The aim here is to find which of 13 crystals of space group P2 has a Debye temperature of 435.4 K within 20.0 K, calculating the Debye temperature with PBEsol in VASP for one candidate at a time.

Known from earlier work, the volume per atom of each candidate appears in the table below.

| candidate | volume per atom (Å³) |
|---|---|
| Si3SnO8 | 8.717 |
| MgZn2CdSe2S2 | 22.961 |
| YScTaNbO8 | 11.975 |
| ZrHfTiGeO8 | 12.463 |
| HfTi2SnO8 | 12.622 |
| ZrHfTiSiO8 | 11.883 |
| Nb2GaInO8 | 11.331 |
| Si2GeSnO8 | 9.111 |
| TaNbGa2O8 | 10.620 |
| LuScTa2O8 | 11.892 |
| SiGe2SnO8 | 9.501 |
| LuTa2InO8 | 12.265 |
| ZnCdW2O8 | 11.786 |

Since earlier results for crystals of space group P2 mostly pair a larger volume per atom with a lower Debye temperature, candidates were chosen with this in mind.

MgZn2CdSe2S2 is taken first, and its Debye temperature comes to 262.9 K. To raise the value, the search moves to a smaller volume per atom and takes HfTi2SnO8 (12.622 Å³), which gives 422.7 K. This is the crystal the search was looking for, so no further candidates were examined.